# Screening of crystals that contain aluminium for a prescribed formation energy

From 11 crystals that contain aluminium, a crystal with a formation energy of -0.8495 eV/atom, within 0.0400 eV/atom, is to be found. Candidates are calculated singly with PET-OMAD-S in UPET.

From previous calculations, the mean nearest-neighbour distance is available for each candidate. These values are given below.

```
candidate             mean nearest-neighbour distance (Å)
Mg2Al3InS8 (R-3m)                                   2.437
Al3B3Sb2N4 (Cm)                                     1.740
Al3Ga3Sb2As3P (Cm)                                  2.448
Al3Cu (P6_3/mmc)                                    2.499
Y2ScAl2In3N8 (Cmm2)                                 2.195
ScAl2Ga4SbN8 (I-4m2)                                1.961
Al5GaN6 (P4/mmm)                                    2.019
AlCu (R-3m)                                         2.577
TaAlSiC (R3m)                                       2.239
AlGa2InAs4 (Cm)                                     2.470
AlIn5As3P3 (P3m1)                                   2.537
```

In choosing among the candidates, use is made of the observation that, for crystals that contain aluminium, a larger mean nearest-neighbour distance mostly goes with a higher formation energy. The first candidate is AlGa2InAs4, with a formation energy of -0.2989 eV/atom. The result is too high. Al5GaN6, whose mean nearest-neighbour distance is smaller at 2.019 Å, follows and gives -1.1824 eV/atom. From a straight line through the two latest results, a mean nearest-neighbour distance of about 2.189 Å is expected. Of the remaining crystals, Y2ScAl2In3N8 (2.195 Å) is nearest, giving -0.8463 eV/atom. This crystal is therefore the one that was sought, and the search ends.